We want the density of La2LuAlO6 (R-3) to come to 7.48 g/cm³, within 0.01 g/cm³, by changing the biaxial strain in the (0001) plane. Calculations with PET-OMat-S in UPET 0.3.1 show when it does. Keep in mind that runs can be done at -2.25, -1.5, -0.75 and 0 % and nowhere in between.

Start with 0 %: the result is 7.41 g/cm³. The current value is too low. Since stretching a crystal usually lowers its density, we choose -1.5 %, and the result is 7.54 g/cm³. From the last two runs, a linear estimate puts the target at about -0.81 %. At -0.75 %, the nearest available setting, the result is 7.48 g/cm³. This is within the tolerance, so the search stops here.

For reference, the table gives every run in the order in which it was done.

```
strain (%)  density (g/cm³)
0                      7.41
-1.5                   7.54
-0.75                  7.48
```